This search determined the share of Zr replaced by Hf at which the formation energy of Zr3Si3N8 (R3) equalled −1.2971 eV/atom within 0.0030 eV/atom, using PBEsol in Quantum ESPRESSO. Calculations could be carried out only at 0, 33.3, 66.7 and 100 %.

A first calculation at 66.7 % yielded −1.2862 eV/atom. Because the value was too high and the direction of change was not yet known, 0 % was tried next, with a result of −1.2529 eV/atom.

A straight line through the last two runs reached the target at about 89 %. The nearest available setting, 100 %, gave −1.3035 eV/atom. Neither 66.7 % nor 100 % gave a result within the tolerance, although the two settings were neighbours and their results enclosed the target of −1.2971 eV/atom. Of the two, 100 % was closer, with −1.3035 eV/atom. The target would have been reached at about 88 % on a straight line between them.

The runs described above are listed below in the order in which they were made.

| share replaced (%) | formation energy (eV/atom) |
|---|---|
| 66.7 | −1.2862 |
| 0 | −1.2529 |
| 100 | −1.3035 |